Solving for strain along [001] under uniaxial stress: the volume per atom of Ga3Sb2As (I-4m2)

At which strain along [001] under uniaxial stress does the volume per atom of Ga3Sb2As (I-4m2) reach 26.83 Å³, within 0.01 Å³? MACE-MPA-0+D3(BJ) calculations in MACE 0.3.16 answer this. Only -2.4, -1.2, 0, +1.2 and +2.4 % are available as settings for the runs.

We begin with 0 %. The result is 26.69 Å³.

We know that stretching a crystal usually gives it more volume. With the current value too low, this points to +2.4 %, which yields 26.83 Å³. We accept this result, since it falls within the tolerance around the target 26.83 Å³. The search ends after two runs.